Matching a required elastic constant C33 among crystals that contain osmium

Goal: an elastic constant C33 of 121 GPa, within 10 GPa, among 8 crystals that contain osmium. Candidates are run singly with SevenNet-l3i5 in SevenNet 0.13.0. Earlier calculations provide the following volumes per atom for the candidates.

```
candidate   structure  volume per atom (Å³)
Na2OsSe4        P-62m                 22.81
IrOsGe         P4/nmm                 15.38
Ni3Os          I4/mmm                 11.65
NbCo3Cu3Os      P-4m2                 12.42
Os4Si3Ge           R3                 13.97
K2LiOs2O6         R-3                 14.12
MgOsP2            R3m                 20.74
LiOsO3           R-3c                 10.13
```

For crystals that contain osmium, earlier results link a larger volume per atom to a lower elastic constant C33 in most cases. This trend guides which candidate comes next.

1. The first candidate is LiOsO3, with an elastic constant C33 of 190 GPa.
2. The value is too high. NbCo3Cu3Os, whose volume per atom is larger at 12.42 Å³, gives 215 GPa.
3. NbCo3Cu3Os shifted the value the wrong way. Volume per atom does not account for everything here. To bring the value down, K2LiOs2O6 (volume per atom 14.12 Å³, so larger) is tried: 117 GPa.

The target is met within the tolerance, and this crystal ends the search.